**Selecting one of the crystals that contain barium by its formation energy**

The task is to find, among 14 crystals that contain barium, one with a formation energy of -2.50 eV/atom ± 0.07 eV/atom. Candidates are calculated one by one with PBE in the unnamed code.

The candidates and their volumes per atom from earlier calculations are listed in the table.

```
candidate,structure,volume per atom (Å³)
Ba2HfPbO6,P4/mmm,15.6
BaZrO3,I4/mcm,15.1
Ba4MgZr5O15,Cmmm,14.8
Ba4ZrHf2PbO12,I4/mmm,15.3
BaSrPd4As4,C2/m,21.1
Ba2CuI2Cl4,I4/mmm,35.0
BaTi2PbO6,I4mm,14.2
BaNaHfBiO6,F-43m,14.7
Ba2VGaO6,Pmm2,13.1
BaSnSeO2,P4/mmm,20.0
Ba2TiSnO6,Pmm2,13.9
BaSrCuO3,Pmmn,16.2
BaSrHfTiO6,Pmmm,13.6
BaSrZrMnO6,Pmmm,13.2
```

In crystals that contain barium, volume per atom and formation energy mostly rise together, according to earlier results. So a larger volume per atom points to a higher formation energy. This guides the choice. The search starts with BaZrO3, whose formation energy is -3.28 eV/atom. The result lies below the target. Next is BaSrPd4As4, with a larger volume per atom of 21.1 Å³. It gives -0.76 eV/atom. The linear estimate from the last two results is a volume per atom of about 17.0 Å³. Among the remaining candidates, BaSrCuO3 is nearest, with 16.2 Å³. The result is -2.00 eV/atom. The result is above the target, so a crystal with a smaller volume per atom comes next. This is Ba4ZrHf2PbO12, with 15.3 Å³. Its result is -2.90 eV/atom. The value is too low. So the next pick is Ba2HfPbO6, whose volume per atom is larger, at 15.6 Å³. It gives -2.48 eV/atom. This crystal meets the target of -2.50 eV/atom. The search stops here.